For ZrSiC2 (R3m), the goal is a minimum optical phonon frequency of 144 cm⁻¹, with a tolerance of 1 cm⁻¹. The setting to vary is the biaxial strain in the (0001) plane, and each run is a PBE calculation in VASP. The available runs cover 0, +1.5, +3 and +4.5 % and nothing in between.

The search opens at +3 %, where the result is 148 cm⁻¹. The result lies above the target, and one run cannot tell whether to raise or lower the setting. A second run at 0 % probes this and gives 136 cm⁻¹.

A linear estimate from the last two results points to about +2.0 %. We run the nearest available setting, +1.5 %, and get 142 cm⁻¹. No setting reaches the target of 144 cm⁻¹. It lies between the results for the neighbouring settings +1.5 % and +3 %, but neither is within the tolerance. The closer of the two is +1.5 %, with 142 cm⁻¹, and a straight line between the two results meets the target at about +2.0 %.